### Finding the share of V replaced by Ti that gives VCo2Sn (Heusler) a wanted lattice parameter a

For VCo2Sn (Heusler), we look for the share of V replaced by Ti that brings the lattice parameter a to 5.9523 Å, within 0.0030 Å. Each setting is calculated with PBEsol, using VASP 6.6.1. Only the following settings can be run: 0, 25, 50, 75 and 100 %.

Run 1 is at 0 %. It gives 5.9353 Å.

Next run: 25 %, which gives 5.9523 Å. It was chosen because the first run used a setting at one end of the range and gave too low a value, so all remaining candidates lie on one side. With this, the target 5.9523 Å is met within the tolerance. The search is complete.